**Searching crystals that contain arsenic for a target density**

The aim is to find, among 15 crystals that contain arsenic, one with a density of 3.7 g/cm³ (tolerance 0.1 g/cm³). Each candidate is calculated in turn with SevenNet-0 in SevenNet 0.13.0. The mean atomic mass is already known for all candidates:

| candidate | mean atomic mass (u) |
|---|---|
| Al2In2BiAs3 (R3m) | 89.67 |
| Al2Ga3As5 (R3m) | 63.77 |
| LaAs (rock salt) | 106.92 |
| Al5AsP4 (I-4m2) | 33.37 |
| Al3Ga3Sb2As4 (Cm) | 69.44 |
| CaInAsSe (R3m) | 77.20 |
| Ga2SbAs (R3m) | 84.03 |
| NaPbAs (P4_2/mmc) | 101.70 |
| Ca2Al3As3 (P4mm) | 48.23 |
| Zn6As3P (R-3m) | 64.80 |
| ZrAs (rock salt) | 83.07 |
| AlGa2As3 (C222_1) | 65.20 |
| ZrCoAs (P4_2/mmc) | 75.03 |
| GaInAsN (I2_12_12_1) | 68.37 |
| LiAsO3 (R-3c) | 25.97 |

For crystals that contain arsenic, earlier results mostly pair a higher mean atomic mass with a higher density, and this guides the search. For Al2Ga3As5, the first candidate, the result is 4.5 g/cm³. Above the target, hence Ca2Al3As3 next, whose mean atomic mass of 48.23 u is lower. Result: 3.8 g/cm³. The target, 3.7 g/cm³, is met within tolerance, so the search ends with this crystal after two runs.